### Finding the strain along [110] under uniaxial stress at which Na2Te (antifluorite) reaches a given transverse strain

At which strain along [110] under uniaxial stress does Na2Te (antifluorite) have a transverse strain of 0.180 %, within 0.040 %? The calculations below, done with PBEsol in Quantum ESPRESSO, answer this. The setup allows runs at -1.6, -0.8, +0.8 and +1.6 % and at no other settings.

Starting at +0.8 % gives -0.200 %. The value so far is too low. Since a crystal that is stretched in one direction usually shrinks across it, the next run was -0.8 %, which gave 0.207 %. That is within the tolerance of the target, so the search ends here.